The aim is to find which of 11 crystals that contain zirconium has a band gap of 3.01 eV, within 0.20 eV. The band gap is calculated with SCAN in GPAW, one candidate at a time. Structural relaxation was carried out in advance with PBE, and the values were calculated for those structures.

The mean atomic mass of each candidate is known beforehand and appears in the table below.

\begin{tabular}{lrr}
\hline
candidate & structure & mean atomic mass (u) \\
\hline
ZrHfC2 & P4/mmm & 73.4 \\
ZrPtGe2 & Pmn2\_1 & 107.9 \\
ZrNi & Cmcm & 75.0 \\
Zr2GeO6 & C2 & 39.0 \\
Zr3HfSe8 & P-4m2 & 90.3 \\
SrCaZr2O6 & P4/mmm & 40.6 \\
SrZrTiPbO6 & Pmm2 & 53.0 \\
PbZrO3 & cubic perovskite & 69.3 \\
Ca2ZrTiO6 & Fm-3m & 31.5 \\
Zr3HfO8 & P-4m2 & 48.3 \\
ZrHf2SiO8 & P-4m2 & 50.4 \\
\hline
\end{tabular}

The search is guided by a trend seen in earlier results for crystals that contain zirconium, where a higher mean atomic mass mostly comes with a smaller band gap. For ZrHfC2, the first candidate, the result is 0.00 eV. To raise the value toward the target, we move to a lower mean atomic mass with Zr2GeO6, whose mean atomic mass is 39.0 u. Its result is 4.91 eV. Joining the last two results with a straight line points to a mean atomic mass of about 52.3 u. Among those still untried, SrZrTiPbO6 (53.0 u) is nearest, and its result is 2.83 eV. Its result matches the target of 3.01 eV within the tolerance, so the search stops after three runs with this crystal.